## Pressure required for a chosen volume per atom in NbMoN2 (P-3m1)

The aim is to find the pressure at which NbMoN2 (P-3m1) has a volume per atom of 9.90 Å³ to within 0.02 Å³, using PET-OMAD-S in UPET. Calculations can only be run at the following settings: 0, 5, 10 and 15 GPa.

We started at 0 GPa, which gives 10.20 Å³. The current value is too high. As pressure lowers the volume per atom, 5 GPa is the sensible next step, and it gives 10.05 Å³. From the last two runs, a linear estimate gives roughly 10.0 GPa. The run at 10 GPa, the closest available, yields 9.91 Å³. That falls within the tolerance, which ends the search after three runs.